**Searching crystals of space group P4_2/mmc for a wanted volume per atom**

This search covers 11 crystals of space group P4_2/mmc. The goal is a volume per atom of 17.9 Å³, within 0.5 Å³. Candidates are calculated one at a time with r2SCAN in VASP. The following table gives the known mean atomic mass of every candidate.

```
candidate  mean atomic mass (u)
NiO                       37.35
ZrH                       46.12
PdO                       61.21
MnPtBi                   153.00
PtO                      105.54
SnS                       75.38
MnPtAs                   108.31
MgAuPd2                  108.53
AgO                       61.93
PtS                      113.57
CuO                       39.77
```

For crystals of space group P4_2/mmc, earlier results link two properties. A higher mean atomic mass mostly comes with a larger volume per atom. We pick candidates with this in mind.

The first candidate is PdO. Its volume per atom comes out as 12.5 Å³. The result is below the target. The next candidate should have a higher mean atomic mass. We take PtO, whose mean atomic mass is 105.54 u. It gives 13.0 Å³. This is too low. So we pick a crystal with a higher mean atomic mass: MnPtBi, with 153.00 u. It gives 22.3 Å³. We are above the target. Next is PtS, with a lower mean atomic mass of 113.57 u. Its result is 18.7 Å³. A linear estimate from the last two results points to a mean atomic mass near 104.81 u. The closest remaining candidate is MnPtAs (108.31 u). The result is 18.2 Å³. This is the crystal we were looking for. The search stops here.